The aim is to find the pressure at which the lattice parameter c of Cd3Cu3P4 (P-42m) reaches 5.61 Å, within 0.01 Å. Calculations with PBE in VASP are used. Results can be obtained for 0, 2, 4, 6 and 8 GPa, but not for intermediate or other settings.

The first run, at 0 GPa, gives 5.77 Å. As the value is too high and pressure usually shortens the lattice parameters, the next run uses 4 GPa. The result is 5.66 Å. A straight line through the last two runs reaches the target at about 5.8 GPa. The nearest available setting, 6 GPa, gives 5.61 Å. This is within tolerance of the target, 5.61 Å, and the search ends after three runs.